Dependence of the density of AlB3N4 (Pmm2) on the pressure

This section determines the pressure that brings the density of AlB3N4 (Pmm2) to 2.79 g/cm³, to within 0.02 g/cm³, using PBE+D3(BJ) as implemented in VASP. Calculations are available only at the settings 0, 2, 4 and 8 GPa.

The first run, at 0 GPa, gives 2.42 g/cm³. It is established that pressure raises the density. Since the value so far is too low, the search moved to 4 GPa, where the calculation gave 2.64 g/cm³.

A linear estimate from the last two results places the target near 6.7 GPa. The closest setting that can be used is 8 GPa, and it yields 2.78 g/cm³. This meets the target of 2.79 g/cm³ within the tolerance, and the search concludes after three runs.